Which of these 9 crystals of space group I-42d has a band gap of 0.993 eV, within 0.060 eV? To answer that, the candidates were calculated one at a time with LDA in Quantum ESPRESSO. Before these calculations, the structures were relaxed with r2SCAN, which is a different method from the one used for the values here. For each candidate, the mean atomic mass is already known, as listed below.

```
candidate,mean atomic mass (u)
CuBSe2,58.1
InCuTe2,108.4
MgGeAs2,61.7
InAgS2,71.7
ZnSnSb2,106.9
NaInS2,50.5
CdSiP2,50.6
GaAlAs2,61.6
SiSnP2,52.2
```

A helpful pattern from earlier work on crystals of space group I-42d is that those with a higher mean atomic mass mostly have a smaller band gap. We can use that to decide which candidate to try.

Starting with InCuTe2, the calculated band gap is 0.000 eV. Too low, so the next choice is a crystal whose mean atomic mass is lower. That is InAgS2, at 71.7 u, and it comes out at 0.182 eV. The value is too low. Going to a lower mean atomic mass leads to NaInS2 at 50.5 u, which gives 1.760 eV. A straight line through the last two results puts the target at a mean atomic mass of about 60.8 u. Of the crystals left, GaAlAs2 comes nearest (61.6 u), and it gives 1.023 eV. That is close enough to 0.993 eV, so the search stops with this crystal.